Which of 11 point defects in crystals that contain nitrogen has a substitution energy of 3.84 eV, within 0.20 eV? The substitution energy is calculated for one candidate at a time, with r2SCAN in VASP.

For each candidate, the change in volume per atom had already been calculated. These values are collected in the table below.

| candidate | crystal structure | defect | change in volume (%) |
|---|---|---|---|
| Zr2Hf2CN3 | R-3m | Ta-doped, cell of 32 atoms | −0.817 |
| GaBN2 | P3m1 | Sn-doped, cell of 48 atoms | 1.918 |
| HfMoCN | P3m1 | P-doped, cell of 36 atoms | 2.906 |
| ScAlInN3 | P3m1 | Hg-doped, cell of 36 atoms | 0.534 |
| HfTi3N2 | Amm2 | O-doped, cell of 24 atoms | −0.056 |
| PtN2 | Pa-3 | Ir-doped, cell of 24 atoms | 0.282 |
| Hf3TiN4 | Pmmm | Zr-doped, cell of 32 atoms | 0.372 |
| Sn3N4 | P6_3/m | Ga-doped, cell of 28 atoms | −1.453 |
| Sc5AlN6 | P2/m | C-doped, cell of 24 atoms | 1.025 |
| ScZr2InN4 | R3m | Ga-doped, cell of 32 atoms | −1.442 |
| Al2InN3 | P3m1 | Cd-doped, cell of 36 atoms | 2.533 |

Earlier results for point defects in crystals that contain nitrogen show that those with a larger change in volume per atom mostly have a higher substitution energy. This was used to guide the choice of candidates. The search begins with Cd-doped Al2InN3, which gives 5.26 eV. Since the value is too high, a candidate with a smaller change in volume per atom is chosen. Sn-doped GaBN2 (1.918 %) gives 4.90 eV. A straight line through the last two results puts the target at a change in volume per atom of about 0.107 %. Of the remaining candidates, O-doped HfTi3N2 comes closest with −0.056 %, and it gives −1.46 eV. Since the value is too low, a candidate with a larger change in volume per atom is chosen. C-doped Sc5AlN6 (1.025 %) gives 4.26 eV. The straight line through the two latest results indicates a change in volume per atom of about 0.946 %. Among those left, Hg-doped ScAlInN3, at 0.534 %, is nearest. It yields 3.79 eV. The target 3.84 eV is thereby met, so this crystal was taken as the one looked for.